**Band gap search among crystals of four elements**

Search among 11 crystals of four elements for a band gap of 0.942 eV (tolerance 0.100 eV). Each candidate run separately, PBEsol+D3 in GPAW 26.7.0. Before the runs, all structures had been relaxed with r2SCAN. Listed below: candidates and mean atomic mass (known beforehand).

| candidate | structure | mean atomic mass (u) |
|---|---|---|
| AlGaIn4As6 | Cm | 84 |
| KAlSnO4 | P31c | 36 |
| Zn4TeSeS2 | P3m1 | 67 |
| MgZn2CdO4 | Amm2 | 41 |
| Cd2Ge2N3Cl3 | R3 | 52 |
| InSiCN | P3m1 | 42 |
| ZnInBiTe | R3m | 129 |
| Sr2MgSn2O7 | P-42_1m | 46 |
| Rb2LaAgCl6 | Fm-3m | 63 |
| Hg4TeSeS2 | P3m1 | 134 |
| CdHgSeS | Pmm2 | 106 |

Earlier results for crystals of four elements show that a higher mean atomic mass mostly goes with a smaller band gap. This guides the choice of candidates here.

ZnInBiTe first. Result 0.000 eV. To bring the result up, CdHgSeS is calculated next, with a lower mean atomic mass of 106 u. It gives 0.000 eV. This is too low, so the next candidate has a lower mean atomic mass: AlGaIn4As6, with 84 u. It gives 0.000 eV. Below target, so lower mean atomic mass next: Cd2Ge2N3Cl3, mean atomic mass 52 u, gives 0.981 eV. That meets the target of 0.942 eV, so this crystal is the one looked for. Stopped after four runs.